Choosing the thickness of a film with (100) faces for a set mean nearest-neighbour distance in NbP2 (C2/m)

Wanted is the thickness of a film with (100) faces at which the mean nearest-neighbour distance of NbP2 (C2/m) comes to 2.38 Å, give or take 0.01 Å. The answer comes from calculations with r2SCAN in VASP. Runs are possible only at 3.9, 7.7, 11.6 and 15.4 Å.

A first calculation at 11.6 Å yields 2.41 Å.
The result lies above the target. The direction is not yet known from a single run. A second run at 3.9 Å gives 2.30 Å.
The target is bracketed by the runs at 3.9 Å and 11.6 Å. A run in between, at 7.7 Å, gives 2.38 Å.
This is within the tolerance. The search ends.